The biaxial strain in the (0001) plane is varied until the calculated band gap of Mo4Se7S (P3m1) comes within 0.03 eV of 0.79 eV. All runs use GFN1-xTB in tblite. Before these calculations, the structures had been relaxed with r2SCAN+D3(BJ). Results may be obtained at -2, -1, 0, +1 and +2 %, but not at intermediate or other settings.

At 0 %, the first run yields 0.66 eV. Since the value is too low and its dependence on the setting is not yet known, a further run is made at +1 %. It gives 0.52 eV.

The straight line through the two most recent points crosses the target at about -0.9 %. A run at -1 %, the nearest available setting, gives 0.78 eV. As this is within the tolerance of the target value, no further runs were made. The search required three runs.